The question is at which biaxial strain in the (100) plane the volume per atom of Mn2CoNi (Pmmm) reaches 11.86 Å³, within 0.02 Å³. Calculations with MEAM in LAMMPS 22 Jul 2025 answer it. Calculations are available only at 0, +0.75, +1.5 and +2.25 %.

At 0 %, the first run gives 11.54 Å³. At this point the value is too low. The relevant fact is that stretching a crystal usually gives it more volume. This points to +1.5 % as the next setting. The run gives 11.74 Å³. A straight line through the last two runs reaches the target at about +2.40 %. The nearest available setting is +2.25 %. It gives 11.85 Å³. This value is close enough to 11.86 Å³. The search ends after three runs.